Among 9 films that contain magnesium, we look for one whose electron affinity equals 2.799 eV within 0.090 eV. CP2K calculates the electron affinity at the PBE+D3(BJ) level for one candidate at a time. The crystal structures come from an earlier relaxation with PBE. For each candidate, the band gap is known from earlier calculations and appears in the following table.

```
candidate        crystal structure    film  band gap (eV)
BaMgC2O6(11-20)               R-3m   7.6 Å           3.79
Mg3ZnO4(010)                  C2/m   7.6 Å           1.19
MgZn5O6(10-10)                P31m   9.9 Å           1.53
Mg2As2O7(110)                 C2/m   5.2 Å           2.97
MgZnO2(11-20)                 P3m1   9.9 Å           2.06
Mg3Zn2O5(010)                 Immm   4.3 Å           2.27
MgSiO3(0001)                   R-3  13.7 Å           4.43
MgZn2O3(11-20)                P3m1   8.2 Å           1.61
MgSiN2(010)                 Pna2_1  13.0 Å           3.01
```

Earlier results for films that contain magnesium show that a larger band gap mostly goes with a smaller electron affinity. This guides the choice of the next candidate.

The search begins with BaMgC2O6(11-20). Its electron affinity comes out at 2.557 eV. Below target. Next comes MgSiN2(010), with a smaller band gap (3.01 eV), and the result is 2.600 eV. Too low. The next choice is Mg2As2O7(110), with a smaller band gap of 2.97 eV, and it returns 4.705 eV. After three runs, the search stops with no hit. The rule that guides it points to a band gap from 2.97 eV to 3.01 eV, and the remaining candidates all lie outside that window. MgSiN2(010) comes closest, with 2.600 eV.